The task is to identify, among 11 crystals of three elements, a crystal whose transverse speed of sound equals 1.86 km/s within 0.09 km/s. Calculations are performed with LDA in CP2K for one candidate at a time.

The starting point is the mean nearest-neighbour distance of the candidates, taken from earlier calculations and given in the following table.

```
candidate	structure	mean nearest-neighbour distance (Å)
CdHgS2	P-4m2	2.515
VCo2Si2	I4/mmm	2.276
Hg4TeSe3	P3m1	2.654
Si5GeSn2	Amm2	2.397
Cd5Se2S3	I-4m2	2.545
LaZnHg2	Heusler	3.086
Si6GeSn5	Cm	2.438
BPS4	I-4	1.938
Ca4Te3Se	Pm-3m	3.069
ZnCd2Se3	Imm2	2.486
InBP2	R3m	2.105
```

For crystals of three elements, earlier results indicate that a larger mean nearest-neighbour distance mostly comes with a lower transverse speed of sound, so the next candidate is picked accordingly.

As the first candidate we take CdHgS2. Its transverse speed of sound comes out at 1.63 km/s.

To raise the value toward the target, a crystal with a smaller mean nearest-neighbour distance is chosen next: Si5GeSn2, at 2.397 Å, which gives 3.53 km/s.

The straight line through the last two results hits the target near 2.501 Å in mean nearest-neighbour distance. Of the crystals left, ZnCd2Se3 is nearest, with 2.486 Å. It comes out at 1.89 km/s.

The crystal therefore matches the target within the tolerance and is the one the search was looking for.